**Finding the biaxial strain in the (001) plane that gives FeS2 (Pnnm) a target volume per atom**

We ask at which biaxial strain in the (001) plane the volume per atom of FeS2 (Pnnm) reaches 13.460 Å³, within 0.060 Å³. We answer this with PET-OMat-S calculations in UPET. Calculations are available only at -1.5, 0, +1.5 and +3 %.

At 0 %, the first calculation yields 13.565 Å³.

The result to date is too high. The next step follows from the fact that stretching a crystal usually gives it more volume. Setting −1.5 % gives 13.266 Å³. The target of 13.460 Å³ lies between the results for −1.5 % and 0 %. These are neighbouring settings. Neither result lies within the tolerance. The closest is 0 %, with 13.565 Å³. Linear interpolation reaches the target at about −0.5 %.